Volume per atom of Al2In4Sb3N3 (P3m1) as a function of pressure

This memo describes a search for the pressure at which Al2In4Sb3N3 (P3m1) has a volume per atom of 20.327 Å³, with a tolerance of 0.030 Å³. The calculations use rev-vdW-DF2 in VASP 6.6.1. Only the following settings can be evaluated: 0, 0.5, 1 and 1.5 GPa.

The search begins at 0 GPa, which gives 20.867 Å³. At this stage the result is too high. It is known that pressure lowers the volume per atom. The search therefore moves to 1 GPa, where the value is 20.487 Å³. Drawing a straight line through the two most recent results gives an estimate of about 1.42 GPa. At 1.5 GPa, the nearest setting available, the value is 20.322 Å³. The result is close enough to the target, and the search stops after three runs.